## Finding the biaxial strain in the (100) plane that gives FeSeS (Pmn2_1) a target band gap

Here the goal is a band gap of 1.63 eV for FeSeS (Pmn2_1), to within 0.02 eV, by adjusting the biaxial strain in the (100) plane. I did the calculations with HSE06 in VASP. The crystal structures come from a prior PBEsol relaxation. Runs are only possible at -2.4, -1.2, 0, +1.2 and +2.4 %, so I'll stick to those.

First I tried +2.4 %. That gives 1.52 eV.
A run at one limit of the range gave a value that is too low. The search can only move inward from there. Next comes 0 %, with a result of 1.73 eV.
A linear estimate from the last two runs gives roughly +1.1 %, so the next run was at +1.2 %, the closest I can do, with 1.63 eV.
That falls inside the tolerance, and the search took three runs in total.